Aim of this experiment: find the strain along [001] under uniaxial stress that brings the mean nearest-neighbour distance of ZrSi4GeN8 (Pm) to 1.7805 Å (tolerance 0.0004 Å). Method: PBE, as implemented in the unnamed code. No settings other than 0, +1, +2 and +3 % can be used for a run.

The first run, at 0 %, gives 1.7723 Å. Known from physics: stretching a crystal usually moves its atoms apart. With the current value too low, the search moves to +2 % and obtains 1.7775 Å. From a linear estimate through the two most recent runs, the target should lie at about +3.2 %. The next run is at +3 %, the nearest available setting, and gives 1.7803 Å. Since this value is within the tolerance, we stop here, after three runs.